Finding the biaxial strain in the (001) plane at which WP (Pnma) reaches a chosen mean nearest-neighbour distance

The aim here is to find the biaxial strain in the (001) plane at which the mean nearest-neighbour distance of WP (Pnma) reaches 2.4561 Å, within 0.0004 Å. This is done with calculations using PET-OMAD-S in UPET. Only a fixed set of settings is available for the runs, namely 0, +0.75, +1.5 and +2.25 %.

A first run is made at +0.75 %, and it gives 2.4607 Å.

At this stage the value is too high. Since stretching a crystal usually moves its atoms apart, the search moved to 0 %, and the calculation there gave 2.4563 Å.

This is within the tolerance of the target, so the search ends here.